Calculations with PBE0@PBE (GPAW 26.7.0) were run on one candidate after the other to find which of 10 crystals of space group Imm2 that contain sulfur has a band gap of 2.8 eV, with a tolerance of 0.1 eV. Before these calculations, the structures had been relaxed with r2SCAN. The mean atomic mass is already known for every candidate and is listed below.

```
candidate  mean atomic mass (u)
ZnCd2SeS2                 72.22
Zn2BeSeS2                 47.14
Cd2HgTe2S                118.78
Zn4CdSe4S                 72.19
MgCd2SeS2                 65.37
MgCd2S3                   57.55
Cd2HgSeS2                 94.75
BeCd2SeS2                 62.82
MgCd2Te2S                 89.40
Zn5SeS4                   53.41
```

The choice of candidates was guided by earlier results for crystals of space group Imm2 that contain sulfur, in which those with a higher mean atomic mass mostly show a smaller band gap.

The first candidate is MgCd2SeS2, with a calculated band gap of 3.2 eV.

As the value is above the target, ZnCd2SeS2 is chosen next for its higher mean atomic mass of 72.22 u, and it gives 2.8 eV.

This matches 2.8 eV within the tolerance, and the search ends with this crystal.